Which of 11 crystals of space group R3m has a c-axis phonon-limited hole mobility at 300 K of 63.22 cm²/(V s), within 6.00 cm²/(V s)? To find out, we calculate the c-axis phonon-limited hole mobility at 300 K with r2SCAN in VASP 6.6.1, one candidate at a time. Mobilities combine HSE06 bands (VASP) with GGA electron–phonon couplings (Quantum ESPRESSO).

The following table gives, for each candidate, the effective hole mass found in earlier calculations.

| candidate | hole mass (mₑ) |
|---|---|
| MgZnS2 | 0.509 |
| ZnAlAsSe | 0.283 |
| SrSbH | 0.249 |
| SrAsH | 0.291 |
| BaSbH | 0.271 |
| SrPH | 0.352 |
| Ga2AsP | 0.175 |
| Ba2AuN | 1.202 |
| MgZnSe2 | 0.378 |
| Al2AsP | 0.308 |
| ZnAlAsS | 0.305 |

Among crystals of space group R3m, earlier results show that the c-axis phonon-limited hole mobility at 300 K is mostly lower when the effective hole mass is larger. This guided which candidate we tried.

First we calculate BaSbH, which gives 143.26 cm²/(V s). The result is above the target. Following the rule of thumb, we turn to a larger effective hole mass and try MgZnSe2 (0.378 mₑ), which gives 19.16 cm²/(V s). From a linear estimate based on the last two results, an effective hole mass of about 0.340 mₑ should reach the target. The best match left is SrPH, at 0.352 mₑ, which gives 57.02 cm²/(V s). That is too low. The next candidate should have a smaller effective hole mass, so we choose Al2AsP, with 0.308 mₑ, and obtain 67.19 cm²/(V s). This crystal is therefore the one we set out to find, with 63.22 cm²/(V s) as the target, and no further candidates needed checking.